We search 12 crystals that contain silicon for a band gap of 2.97 eV within 0.30 eV, running r2SCAN+D3(BJ) in GPAW on one candidate after another. These calculations use structures previously relaxed with PBEsol. The following table gives the mean atomic mass of every candidate.

```
candidate         mean atomic mass (u)
SiGe5C2 (P3m1)                   51.91
MgSiN2 (I-42d)                   20.10
BaSrSi4 (P2/m)                   56.22
Si2GeN4 (P2_1/m)                 26.40
SiGe3O8 (Immm)                   31.16
SiO2 (P6_222)                    20.03
SiO2 (rutile)                    20.03
Si3N4 (Fd-3m)                    20.04
SrSi2 (R-3m)                     47.93
Mg2SiO4 (spinel)                 20.10
Si2CN4 (P2_1/m)                  17.74
SiO2 (I4_1/amd)                  20.03
```

Earlier results show a trend within crystals that contain silicon. A higher mean atomic mass mostly comes with a smaller band gap, which points to the next candidate.

Starting with Mg2SiO4, we obtain 5.97 eV.

That is too high, so the next candidate has a higher mean atomic mass: SiGe3O8, at 31.16 u. It gives 2.97 eV.

That result matches the target within the tolerance, and this crystal is the one the search looks for.